On the uniaxial strain along z required for a given volume per atom of ZnO (wurtzite)

For ZnO (wurtzite), the uniaxial strain along z is sought at which the volume per atom equals 12.55 Å³ within a tolerance of 0.02 Å³. The calculations are done with PBE in the unnamed plane-wave code. A run may be performed at each of the settings 0, +0.6, +1.2, +1.8, +2.4 and +3 %, but at no other setting.

At 0 %, the first calculation yields 12.33 Å³. The current value is too low. It is known that stretching a crystal usually gives it more volume, so the search continues with +0.6 %, which yields 12.40 Å³.

A straight line through the last two runs reaches the target at about +1.89 %. The nearest available setting is +1.8 %, which gives 12.55 Å³. The result agrees with the target of 12.55 Å³ within the tolerance, so the search is complete after three runs.